At what biaxial strain in the (100) plane is the in-plane stress of HfTi3O8 (C222) equal to 2.6 GPa, within 0.5 GPa? CHGNet 0.3.0 calculations in the chgnet package give the answer. Calculations can be done at -3, -1.5, +1.5 and +3 % and at no other setting.

At -3 % the result is -5.2 GPa. The value so far is too low. Since more stretching needs more tensile stress, the next setting is +1.5 %. It gives 2.4 GPa. This is within the tolerance of the target, so the search ends.